To find out which strain along [100] under uniaxial stress brought the refractive index at 589 nm of W3MoO12 (I4mm) to 2.962 (within 0.020), I did a series of calculations in VASP 6.6.1 with r2SCAN (shifted to the evGW0@r2SCAN gap). The calculations could only be run at -2.4, -1.2, 0, +1.2 and +2.4 %.

I started at 0 %, which gave 2.827. This was too low. With only one result I could not tell which way to move, so the second run was at +2.4 %, giving 3.054. The last two runs, joined by a straight line, pointed to about +1.4 %. The closest setting I could use was +1.2 %, and it gave 2.950. With that run inside the tolerance, the search was complete after three runs.

For reference, these were all the runs, in the order they were done:

```
strain (%)	refractive index at 589 nm
0	2.827
2.4	3.054
1.2	2.950
```